To determine the biaxial strain in the (001) plane at which WSeS (Pm) attains a band gap of 1.363 eV, within 0.020 eV, a series of GFN1-xTB calculations was carried out in tblite 0.8.0. Only the settings -3.6, -2.4, -1.2 and 0 % can be examined, as the runs are restricted to these values.

The value obtained at 0 %, the starting point, is 1.521 eV. With the first run placed at one end of the range of settings and its result too high, the remaining candidates all lay on one side, and the following run, at -1.2 %, gave 1.489 eV. Since the change was in the right direction but too small, a run at -2.4 % follows, which gives 1.365 eV. That result falls within the tolerance, which brought the search to an end.